# A worked example: screening crystals of space group P-4m2 that contain arsenic by elastic constant C12

Our goal is a crystal with an elastic constant C12 of 23.0 GPa, within 0.3 GPa, chosen from 10 crystals of space group P-4m2 that contain arsenic. The calculations use PBEsol in GPAW 26.7.0, and we run them for one candidate at a time.

For each candidate, the formation energy is already known from earlier calculations. The table that follows lists them.

| candidate | formation energy (eV/atom) |
|---|---|
| Al2SbAs | -0.25 |
| In3AgAs2Te2 | -0.20 |
| GaInAs2 | -0.24 |
| Ga3InAs4 | -0.27 |
| AlInAs2 | -0.31 |
| ScAlAs2 | -0.56 |
| GaAlAs2 | -0.37 |
| B2SbAs | 0.22 |
| Al2AsP | -0.50 |
| Ga2AsP | -0.34 |

Earlier calculations on crystals of space group P-4m2 that contain arsenic show a trend that guides our choice: crystals of this kind with a higher formation energy mostly have a lower elastic constant C12. First we take In3AgAs2Te2, for which the elastic constant C12 is 30.0 GPa. Since the value exceeds the target, the next candidate should have a higher formation energy. The calculation for B2SbAs, whose formation energy is 0.22 eV/atom, gives 23.0 GPa. We can stop here: this crystal meets the target of 23.0 GPa.